**Adjusting biaxial strain in the (001) plane to reach a target band gap in Rb2TeCl6 (Fm-3m)**

The aim is to find the biaxial strain in the (001) plane at which the band gap of Rb2TeCl6 (Fm-3m) reaches 2.61 eV, within 0.01 eV, using PBE calculations in VASP. For now, the runs are limited to the settings -3.6, -2.4, -1.2 and 0 %.

At 0 %, the first result is 2.65 eV.

Starting from an end setting gave a result that is too high. The search therefore proceeds in the one direction left open, to -1.2 %, where the result is 2.61 eV. Being within the tolerance, this result concludes the search.